Locating a crystal with a chosen mean nearest-neighbour distance among crystals of space group Amm2 that contain copper

Aim of this experiment: find, among 13 crystals of space group Amm2 that contain copper, one with a mean nearest-neighbour distance of 2.4901 Å (tolerance 0.0100 Å). Method: PET-OMat-S in UPET, one candidate after the other. Before the search, the mean atomic mass of each candidate is available. The values are these:

| candidate | mean atomic mass (u) |
|---|---|
| Cu2AgSn | 88 |
| Cu3Au3Sn2 | 127 |
| In2NiCu2Ag3 | 92 |
| Al3CoNiCu | 44 |
| TiAl3CuPt | 65 |
| La2Ni5Cu5 | 74 |
| Fe3CoCuPd | 66 |
| Al12CuRu | 35 |
| Cu5RhMo2 | 77 |
| La2CuPdSi4 | 70 |
| Al2CuRu | 55 |
| FeCuBC | 36 |
| In3Cu3Ag4 | 97 |

Earlier results for crystals of space group Amm2 that contain copper show that those with a higher mean atomic mass mostly have a larger mean nearest-neighbour distance. This guides the choice of the next candidate. For Cu3Au3Sn2, the first candidate, the mean nearest-neighbour distance is 2.6854 Å. That is too high, so a crystal with a lower mean atomic mass is next: In3Cu3Ag4, with a mean atomic mass of 97 u. It gives 2.8083 Å. Against expectation, the value for In3Cu3Ag4 moved away from the target. We keep in mind that the mean atomic mass is only a rough guide and carry on. Since we are above the target, we move to a lower mean atomic mass. TiAl3CuPt, at 65 u, gives 2.6955 Å. Too high. The next candidate should have a lower mean atomic mass, so we take Al3CoNiCu, whose mean atomic mass is 44 u. Result: 2.4860 Å. The search is complete: this is the crystal we were after, found after four runs.